**Finding the share of P replaced by As at which AlGa2P3 (Cc) reaches a given formation energy**

I looked for the share of P replaced by As at which the formation energy of AlGa2P3 (Cc) comes to -0.45 eV/atom, within 0.01 eV/atom, using MACE-MPA-0 in MACE 0.3.16. We can only run the calculations at 0, 16.7, 50, 83.3 and 100 %.

The first run, at 0 %, gives -0.49 eV/atom. With the first run at the limit of the range giving a value that was too low, every remaining setting lies on one side of it. Next in line was 50 %, which gave -0.45 eV/atom. This lies within the tolerance of the target, which ends the search.